To find which of 10 crystals that contain hafnium reaches a formation energy of -1.025 eV/atom, to within 0.070 eV/atom, the candidates go through rVV10 calculations in the unnamed plane-wave code one at a time. Each candidate's mean nearest-neighbour distance has been calculated before. The values are as follows.

```
candidate   structure  mean nearest-neighbour distance (Å)
HfZnGe2O5        P3m1                                2.046
Hf3TiSe3S5       P3m1                                2.573
HfVPd3Te10         Cm                                2.756
HfSnS4           P2/m                                2.583
Sr2HfRuO6      P4/mmm                                2.183
Hf2Te3Se           Cm                                2.810
HfCuGe2O5        P3m1                                2.035
Sr2HfNbO6      P4/mmm                                2.221
HfSnSeS3         P3m1                                2.618
Zr2Hf3SeS9         Cm                                2.579
```

Among crystals that contain hafnium, a larger mean nearest-neighbour distance has mostly gone with a higher formation energy in earlier results, and the search uses this to pick candidates.

The search starts with Hf3TiSe3S5, whose formation energy turns out to be -1.473 eV/atom.

Since the result is too low, the search turns to Hf2Te3Se, whose mean nearest-neighbour distance is larger at 2.810 Å. Its result is -0.882 eV/atom.

A straight line through the last two results puts the target at a mean nearest-neighbour distance of about 2.753 Å. Of the crystals left, HfVPd3Te10 comes nearest, at 2.756 Å, and gives -0.324 eV/atom.

With HfVPd3Te10, the result drifts away from the target instead of toward it, so factors besides mean nearest-neighbour distance play a part. The search moves on. Since the result is too high, the search turns to Zr2Hf3SeS9, whose mean nearest-neighbour distance is smaller at 2.579 Å. Its result is -1.658 eV/atom.

A straight-line estimate from the last two runs calls for a mean nearest-neighbour distance of around 2.663 Å. Next comes HfSnSeS3, the nearest remaining candidate at 2.618 Å, which gives -0.990 eV/atom.

That is close enough to the target to end the search, after five runs, with this crystal.